Selecting from crystals that contain mercury by formation energy

Task: find which of 11 crystals that contain mercury had a formation energy of -0.70 eV/atom, within 0.08 eV/atom. The formation energy was calculated with MACE-MPA-0 in MACE, one candidate at a time.

The mean nearest-neighbour distance of each candidate was already known from earlier calculations:

| candidate | structure | mean nearest-neighbour distance (Å) |
|---|---|---|
| Li2HgSiTeSe3 | P1 | 2.455 |
| Mg3CdHg4O8 | Pm | 2.087 |
| ZnHg4S5 | R3m | 2.522 |
| Sr3Hg2 | P4/mbm | 3.441 |
| Zn3HgO4 | P3m1 | 2.029 |
| ZnHgSeS | P3m1 | 2.485 |
| Be3HgTe2S2 | R3m | 2.336 |
| HfHgO3 | R32 | 2.103 |
| Ca2HgB2O6 | R-3m | 1.676 |
| Mg2CdHgTe3S | Pmm2 | 2.691 |
| CdHgSbCl | P3m1 | 2.706 |

The next candidate was chosen using earlier results for crystals that contain mercury, in which a larger mean nearest-neighbour distance mostly came with a higher formation energy. Started with CdHgSbCl, which gave -0.27 eV/atom. The last result was above the target. Next was Li2HgSiTeSe3, chosen for its smaller mean nearest-neighbour distance of 2.455 Å, and it gave -0.65 eV/atom. Its result lay within the tolerance, so this was the crystal looked for. The search ended after two runs.